Which share of Si replaced by In gives Si5Ge7 (Cm) the wanted distance to the site's neighbours

For Si5Ge7 (Cm), the share of Si replaced by In is varied until the distance to the site's neighbours comes within 0.01 Å of 2.57 Å. All runs use r2SCAN in GPAW 26.7.0. No setting other than 0, 6.67, 10 and 20 % is open for a run.

The search starts at 20 %. The result there is 2.59 Å. The search began at the end of the range. That first value was too high. So the remaining settings all lie on one side. Next comes 6.67 %, which gives 2.55 Å. The next setting comes from a straight line through the last two runs, which gives about 13.3 %. The nearest available choice is 10 %. The run there gives 2.57 Å. That is within the allowed distance from 2.57 Å. The search is complete.